### Compressive stress along x as a means of adjusting the volume per atom of HgSe (zinc blende)

We sought the compressive stress along x at which the volume per atom of HgSe (zinc blende) reaches 29.73 Å³, within 0.06 Å³, using r2SCAN calculations in the unnamed plane-wave code. The accessible settings are restricted to -3, -1, 0 and 8 GPa.

The starting point was 8 GPa, which gave 22.64 Å³. At the end of the range, the first run fell short of the target. This leaves only settings on one side as candidates. We therefore turn to 0 GPa. It gives 29.56 Å³. The direction was right, but the step too small. We therefore continued to -1 GPa and obtained 29.70 Å³. This lies within the tolerance of the target value. No further runs are needed.